# Target density: a search through crystals that contain cobalt

Task: find which of 11 crystals that contain cobalt had a density of 8.341 g/cm³, within 0.200 g/cm³. The density was calculated with SevenNet-0 in SevenNet 0.13.0, one candidate at a time.

The mean atomic mass of each candidate was already known:

| candidate | mean atomic mass (u) |
|---|---|
| Co3N (P6_322) | 47.7 |
| Co4Rh3Ru5 (C2) | 87.5 |
| Hf2CoNi3Si4 (C222) | 70.4 |
| Be2Fe2CoNiSi2 (P-4m2) | 37.9 |
| CoRu8 (I4/mmm) | 96.4 |
| Co2NiAg (P4mm) | 71.1 |
| Co2Si (P6_3/mmc) | 48.7 |
| CoCu8 (I4/mmm) | 63.0 |
| Al2CoRh (Heusler) | 54.0 |
| VCo2Ge (Heusler) | 60.4 |
| Co2Ni2SiGe (P3m1) | 56.0 |

Among crystals that contain cobalt, a higher mean atomic mass had mostly gone with a higher density in earlier results. The search was steered by this.

Started with Co2Si, which gave 7.592 g/cm³.

To bring the value up toward the target, a higher mean atomic mass was tried: Co2Ni2SiGe, at 56.0 u, which gave 8.308 g/cm³.

Its result lay within the tolerance, so this was the crystal looked for. The search ended after two runs.